At which biaxial strain in the (001) plane does the volume per atom of ReWO6 (P4/mmm) come to 13.532 Å³, within 0.060 Å³? We answer this with PBE calculations in GPAW 26.7.0. Calculations are only available at the following settings: -3.6, -2.4, -1.2 and 0 %.

We start at 0 %, which gives 13.718 Å³. With the value too high at this point, the physics helps: stretching a crystal usually gives it more volume. Following that, the next setting is -2.4 %, which gave 13.117 Å³. Drawing a straight line through the last two results puts the target at about -0.7 %. We run at -1.2 %, the closest setting available, and get 13.415 Å³. Neither -1.2 % nor 0 % gets within the tolerance of the target, although 13.532 Å³ sits between their results and the two settings are neighbours. The closer result belongs to -1.2 %, at 13.415 Å³. Drawing a straight line between the two results, the target would be reached at about -0.7 %.